## Finding the share of Ta replaced by Nb that gives NaTaO3 (cubic perovskite) a desired lattice parameter a

The question here is at which share of Ta replaced by Nb the lattice parameter a of NaTaO3 (cubic perovskite) reaches 3.9997 Å, within 0.0010 Å. Calculations with MACE-MPA-0 in MACE 0.3.16 are used to answer it. Calculations are available only at the following settings: 0, 33.3, 66.7 and 100 %.

A first calculation at 0 % yields 3.9831 Å. The opening run was placed at the edge of the range of settings. Its result fell short of the target, which leaves only the settings on one side to explore. Moving to 33.3 % gives 3.9911 Å. From a linear estimate based on the last two runs, the target should be reached near 69 %. The closest setting we can use is 66.7 %, and it yields 3.9996 Å. This is within the tolerance, so the search ends here after three runs.